Among 11 crystals of three elements, we seek an effective electron mass of 0.21 mₑ, within 0.04 mₑ. Each trial is one r2SCAN calculation in the unnamed code. All crystal structures had first been relaxed with PBEsol. Below, band gap for each candidate, taken from earlier calculations.

<table>
<tr><th>candidate</th><th>structure</th><th>band gap (eV)</th></tr>
<tr><td>GaInO3</td><td>Cm</td><td>1.825</td></tr>
<tr><td>NbCu3S4</td><td>P-43m</td><td>1.831</td></tr>
<tr><td>Ge2SnN4</td><td>R3m</td><td>1.392</td></tr>
<tr><td>GaAlP2</td><td>Pmc2_1</td><td>1.714</td></tr>
<tr><td>TaCu3S4</td><td>P-43m</td><td>2.088</td></tr>
<tr><td>Cs5RbCl6</td><td>P-3m1</td><td>5.619</td></tr>
<tr><td>SrCa2F6</td><td>P-3m1</td><td>7.819</td></tr>
<tr><td>NaAgCl2</td><td>P4/mmm</td><td>1.933</td></tr>
<tr><td>CdPb3Te4</td><td>R-3m</td><td>0.495</td></tr>
<tr><td>ZrSi2N4</td><td>R3m</td><td>2.581</td></tr>
<tr><td>MgPb6Se7</td><td>R-3m</td><td>0.478</td></tr>
</table>

Earlier results for crystals of three elements show band gap and effective electron mass mostly rising together: a larger band gap, a larger effective electron mass. The next candidate is chosen accordingly.

Calculating ZrSi2N4 first yields an effective electron mass of 0.85 mₑ.

Since the value is too high, MgPb6Se7 follows, its band gap being smaller at 0.478 eV. It yields 0.22 mₑ.

The search ends here: this crystal is the one sought, after two runs.